Using CP2K and LDA, we sought the shear strain between [110] and [001] at which the maximum zone-centre phonon frequency without LO shift of AlNi (CsCl type) comes to 323.0 cm⁻¹, with a tolerance of 2.0 cm⁻¹. The calculations are limited to 0, +1.5, +3 and +4.5 %.

Starting at 0 %, we obtain 311.6 cm⁻¹. With the first run at an extreme setting and its value too low, the search can only continue to one side. +1.5 % gives 322.8 cm⁻¹. This lies close enough to the target of 323.0 cm⁻¹, and the search is complete after two runs.